Question: which of 10 films that contain oxygen has an ionisation energy of 7.645 eV, within 0.200 eV? The ionisation energy is calculated for one candidate at a time with HSE06 in the unnamed code. Relaxation of the crystal structures had been carried out with r2SCAN beforehand.

Earlier calculations give the band gap for every candidate, as listed below.

```
candidate         crystal structure    film  band gap (eV)
Ba2Sr2P2O(100)               I4/mmm   9.6 Å            1.1
CaRu2O6(11-20)                P-31m   5.2 Å            0.7
Ba3IrO6(010)                   C2/m   6.0 Å            2.0
ScInCu2O4(11-20)              P-3m1   8.1 Å            1.7
ZrO2(101)                  P4_2/nmc  14.7 Å            5.3
Li2MgZrO4(100)                I-4m2   6.3 Å            4.5
Sr2Ca2BiSbO(100)               I4mm   4.8 Å            1.0
ZrTiO4(100)                    Pmma   7.8 Å            4.0
WO3(11-20)                   P6/mmm  12.4 Å            1.9
HfO2(110)                  P4_2/mnm   6.9 Å            5.6
```

Among films that contain oxygen, a larger band gap has mostly gone with a higher ionisation energy in earlier results, and the search uses this as a guide.

Starting with Li2MgZrO4(100) gives an ionisation energy of 6.033 eV.

Too low. Moving to a larger band gap, the next candidate is HfO2(110) (5.6 eV), which gives 8.531 eV.

The next choice follows a straight line through the last two results, which reaches the target at a band gap near 5.2 eV. Nearest remaining is ZrO2(101) (5.3 eV), with 7.760 eV.

This is the crystal the search was looking for, so it ends here.